### On the biaxial strain in the (0001) plane required for a given maximum zone-centre phonon frequency without LO shift of NbMoS4 (P-6m2)

I searched for the biaxial strain in the (0001) plane that gives NbMoS4 (P-6m2) a maximum zone-centre phonon frequency without LO shift of 387.19 cm⁻¹, accepting a deviation of 0.80 cm⁻¹. All runs used GFN1-xTB with tblite 0.8.0. Please keep in mind that only 0, +1, +2 and +3 % can be computed. Intermediate settings are not accessible.

At 0 %, the calculation gives 397.37 cm⁻¹. An extreme setting was used first, and the value it produced is too high. The remaining options are all on one side, so the next run is at +2 %, with the result 387.04 cm⁻¹. This meets the target within the tolerance. The search is complete after two runs. An interpolation between the runs places 387.19 cm⁻¹ itself near +1.97 %.